This section determines the biaxial strain in the (001) plane that brings the volume per atom of Zn4TeS3 (Cm) to 21.90 Å³, to within 0.04 Å³, using Stillinger-Weber as implemented in LAMMPS. Calculations are available only at the settings -3, -2, -1 and 0 %.

The initial run is made at -1 % and gives 21.98 Å³. The value so far is too high. Since stretching a crystal usually gives it more volume, the next run used -3 %, which gave 21.56 Å³. The target is bracketed by the runs at -3 % and -1 %. A calculation at -2 %, in between, gives 21.76 Å³. Although the target of 21.90 Å³ lies between the results for -2 % and -1 %, which are adjacent settings, neither result is within the tolerance. Of the two, -1 % comes closest, giving 21.98 Å³. Interpolating linearly between them, the target would be reached at about -1.4 %.